I search for the share of Pb replaced by Sn that gives PbS (rock salt) a density of 7.224 g/cm³ (tolerance 0.100 g/cm³), calculating with r2SCAN in the unnamed code. I can only run the calculations at 0, 25, 50, 75 and 100 %.

Starting point: 100 %, giving 5.118 g/cm³. With the first run at an end of the range and its value too low, only settings on one side remain. I tried 75 % and got 5.724 g/cm³. Right direction, too small a step. Next run at 50 %: 6.309 g/cm³. The linear estimate from the last two runs is about 11 %. Nearest setting available: 0 %. Result: 7.432 g/cm³. With the target between the values at 0 % and 50 %, I pick 25 % between them. It gives 6.877 g/cm³. Neither 0 % nor 25 % gets within the tolerance of the target, although 7.224 g/cm³ lies between their results and no setting lies between them. I record 0 % as closest, at 7.432 g/cm³. By linear interpolation, 7.224 g/cm³ would be reached at about 9 %.